Locating a desired band gap among crystals that contain sulfur

We screened 10 crystals that contain sulfur for a band gap of 2.808 eV, within 0.070 eV, by calculating one candidate at a time with HSE06@PBE in GPAW. The calculations were carried out on structures relaxed with r2SCAN.

The mean atomic mass, already known for every candidate, is listed in the following table.

```
candidate    structure  mean atomic mass (u)
Mg3Zn3Se4S2      P-4m2                  54.1
CdHgS2          Pca2_1                  94.3
AgBiS2            R-3m                  95.2
In2CdS4          I-42m                  67.2
Mg3Se2S          P-3m1                  43.8
AlGaCdTe2S2         C2                  75.5
Mg3Zn2Pb3S8       C2/m                  67.6
AlGaIn2S6           P1                  51.9
Au2S             Pn-3m                 142.0
MgAlInTe2S2         C2                  69.3
```

The selection relied on a trend observed earlier for crystals that contain sulfur: where the mean atomic mass was higher, the band gap was mostly smaller. We began with AlGaCdTe2S2, which gave 1.971 eV. The value lay below the target, and the search moved to a lower mean atomic mass. The candidate Mg3Se2S, with a mean atomic mass of 43.8 u, gave 2.833 eV. This crystal was therefore identified as the one sought, and the search ended after two runs.